Here the target is a formation energy of -1.21 eV/atom, within 0.05 eV/atom. There are 11 crystals of space group Pmm2 that contain nitrogen to choose from. We work through them one at a time with PBEsol in Quantum ESPRESSO 7.5. Each candidate's volume per atom is already known from earlier work. Here they are.

| candidate | volume per atom (Å³) |
|---|---|
| GaIn7N8 | 14.9 |
| Ta2NbN3 | 11.2 |
| HfTa2NbN4 | 10.9 |
| AlGaAsN | 16.0 |
| ZrNbN2 | 11.3 |
| AlGaSbN | 18.2 |
| ZrMoN2 | 10.8 |
| GaBAsN | 13.4 |
| Ga2In2AsN3 | 15.7 |
| TiNb4VN6 | 10.0 |
| Ta2NbVN4 | 10.1 |

We use a rule from earlier results for crystals of space group Pmm2 that contain nitrogen. A larger volume per atom usually comes with a higher formation energy. This guides the choice.

Start with TiNb4VN6. The calculated formation energy is -1.32 eV/atom. Too low. The next candidate should have a larger volume per atom. We take ZrMoN2 (10.8 Å³), which gives -1.19 eV/atom. So this crystal is the one sought. We stop here.